We have 8 sheets that contain arsenic. We want one whose electron affinity is 3.93 eV, give or take 0.02 eV. The electron affinity comes from r2SCAN calculations in VASP, one crystal after another. Before these calculations, the structures had been relaxed with PBEsol. Each candidate's band gap has been calculated before. The values are listed below.

```
candidate   band gap (eV)
Sb2As2Te5S            0.6
AsP                   0.8
As2S3                 2.3
As4Se5S               0.9
SbAsTe2Se             0.9
As4Te3S3              0.2
CdSnAs2S6             1.3
As2Se3                1.6
```

For sheets that contain arsenic, a larger band gap mostly means a smaller electron affinity. We use this to choose the next candidate. The first candidate is SbAsTe2Se. Its electron affinity comes out at 3.99 eV. Since the result is too high, we choose a crystal with a larger band gap. This is CdSnAs2S6, at 1.3 eV. Its result is 4.50 eV. The result for CdSnAs2S6 moved away from the target. This goes against the rule of thumb. So band gap is not all that counts. The search goes on. Since the result is too high, we choose a crystal with a larger band gap. This is As2S3, at 2.3 eV. Its result is 3.64 eV. Below the target. Next candidate: As2Se3, with a smaller band gap of 1.6 eV. Result: 3.93 eV. So this is the crystal we were looking for.